Task: find the strain along [001] under uniaxial stress that gave SiGeSe2S2 (C2) a minimum direct gap of 2.972 eV, to within 0.004 eV. The calculations were done with G0W0@PBEsol in VASP. All crystal structures had been relaxed beforehand with LDA. The available settings were -0.5, 0, +0.5 and +1 %, and no calculations were made between or beyond them.

At 0 %, the first calculation gave 2.917 eV. As the first value was too low and its trend unknown, a second run was made at −0.5 %, which gave 2.887 eV.

The linear estimate from the last two runs was about +0.92 %. The closest setting available was +1 %, and it gave 2.974 eV. With the result inside the tolerance around the target of 2.972 eV, the search finished after three runs.